Which of 15 crystals that contain nitrogen has a minimum direct gap of 5.361 eV, within 0.200 eV? We calculate the minimum direct gap for one candidate at a time with r2SCAN in Quantum ESPRESSO. These calculations start from structures relaxed with PBE.

For guidance we use the mean atomic mass, which is known for all candidates:

```
candidate          mean atomic mass (u)
MgSiN2 (P3m1)                      20.1
ZnSiN2 (P3m1)                      30.4
AlN (NiAs type)                    20.5
YN (rock salt)                     51.5
MgSiN2 (I-42d)                     20.1
YScN2 (P4/mmm)                     40.5
H4NF (P6_3mc)                       6.2
Sc5AlN6 (C2/m)                     28.0
Hf2SN2 (P6_3/mmc)                  83.4
AlN (wurtzite)                     20.5
ScN (zinc blende)                  29.5
AlBPN (P3m1)                       20.7
Si3N4 (P31c)                       20.0
YN (P6_3/mmc)                      51.5
ScN (rock salt)                    29.5
```

For crystals that contain nitrogen, earlier results link a higher mean atomic mass to a smaller minimum direct gap in most cases. The choice of candidates follows this rule.

The search begins with ZnSiN2, which gives 0.830 eV. We need a higher value and therefore a lower mean atomic mass. The next candidate, H4NF (6.2 u), yields 6.781 eV. The last two results, joined by a straight line, point to a mean atomic mass near 12.0 u. Running Si3N4, whose mean atomic mass of 20.0 u is the nearest among those left, gives 5.298 eV. This crystal is the one that was looked for, and the search ends.